## A search among crystals that contain nitrogen for a chosen maximum zone-centre phonon frequency without LO shift

Among 10 crystals that contain nitrogen, which one has a maximum zone-centre phonon frequency without LO shift of 1347 cm⁻¹ to within 30 cm⁻¹? We calculate the maximum zone-centre phonon frequency without LO shift with optPBE-vdW in VASP 6.6.1, taking one candidate at a time.

The table below lists the mean nearest-neighbour distance of each candidate, as known from earlier calculations.

```
candidate	mean nearest-neighbour distance (Å)
Zn2GaPN4 (I-4)	1.8060
BN (wurtzite)	1.5713
Mg2TaN3 (C2/m)	2.1456
CdGeN2 (R-3m)	1.8932
ZrN (rock salt)	2.3050
HfNbN2 (P6_3/mmc)	2.2459
SiBPN4 (R3)	1.5025
Au2C2SN2O (Pm)	1.4635
ZrHfN2 (P6_3/mmc)	2.2644
ZnAlSeN (R3m)	2.1179
```

Earlier results for crystals that contain nitrogen show that those with a larger mean nearest-neighbour distance mostly have a lower maximum zone-centre phonon frequency without LO shift. We use this to guide the choice among the candidates.

1. The first candidate is CdGeN2. Its maximum zone-centre phonon frequency without LO shift is 855 cm⁻¹.
2. We are below the target, so a crystal with a smaller mean nearest-neighbour distance comes next. For BN, with 1.5713 Å, the value is 1113 cm⁻¹.
3. The result lies below the target, and we therefore turn to a crystal with a smaller mean nearest-neighbour distance: Au2C2SN2O, whose mean nearest-neighbour distance is 1.4635 Å. It gives 2200 cm⁻¹.
4. Drawing a straight line through the last two results, we expect the target near a mean nearest-neighbour distance of 1.5481 Å. The closest remaining candidate is SiBPN4 (1.5025 Å), which yields 1348 cm⁻¹.

The result agrees with the target within the tolerance, so the search ends with this crystal.